# Volume per atom of crystals of space group C2/m and selection of a candidate

Among 14 crystals of space group C2/m, a crystal with a volume per atom of 22.3 Å³ ± 0.5 Å³ is sought. Candidates are calculated one after another using VASP at the PBE level. The table below lists the candidates together with their mean atomic mass, which is available beforehand.

| candidate | mean atomic mass (u) |
|---|---|
| Ba2LaTaO6 | 69 |
| VMoAs3 | 74 |
| FeNi4 | 58 |
| Al2Cu3 | 49 |
| Li2Al3AuO6 | 32 |
| ScInO3 | 42 |
| Sc5ZrN6 | 33 |
| La4FeSb9 | 122 |
| LuAlS3 | 60 |
| NaAg4Cl5 | 63 |
| DyGa9Fe3 | 74 |
| In2Au3Sb | 157 |
| TaNbAl2O8 | 38 |
| HfNbW2O8 | 64 |

Among crystals of space group C2/m, a higher mean atomic mass has mostly been found together with a larger volume per atom in earlier results, and the search is guided accordingly.

LuAlS3 was calculated first and yielded 21.1 Å³. As the last result is too low, HfNbW2O8, with a higher mean atomic mass (64 u), was calculated next and gave 11.9 Å³. Against the expected trend, HfNbW2O8 moved the value further from the target. Factors other than the mean atomic mass therefore play a part, and the search goes on. To bring the value up, the next pick had a higher mean atomic mass. It was In2Au3Sb, whose mean atomic mass was 157 u, and the result was 22.7 Å³. The result lies within the tolerance, and the crystal is taken as the one that was looked for.